# Finding the biaxial strain in the (110) plane that gives InAgSe2 (I-42d) its target volume per atom

We want the biaxial strain in the (110) plane at which the volume per atom of InAgSe2 (I-42d) comes to 28.12 Å³, give or take 0.02 Å³. Calculations with HSE06 in VASP should tell us. The choice is restricted to the settings we can actually run, which are -0.5, 0, +0.5 and +1 %.

We start at 0 % and get 28.27 Å³.

So far the result is too high. We know that stretching a crystal usually gives it more volume, so that points to −0.5 % as the next setting. It gives 28.12 Å³. Good enough: it is inside the tolerance band around 28.12 Å³, so no further runs are needed.